We want to find the biaxial strain in the (0001) plane at which Ni3Pt (R-3m) has a volume per atom of 11.54 Å³, give or take 0.02 Å³. To find it, we run PBEsol calculations in VASP 6.6.1. The available settings are limited to -2.25, -1.5, -0.75 and 0 %.

The first calculation is done at -0.75 %. It comes out at 11.77 Å³.

Our current value is too high, and stretching a crystal usually gives it more volume. The search therefore moves to -2.25 %, which gives 11.54 Å³.

The result falls within the tolerance, so the search is finished after two runs.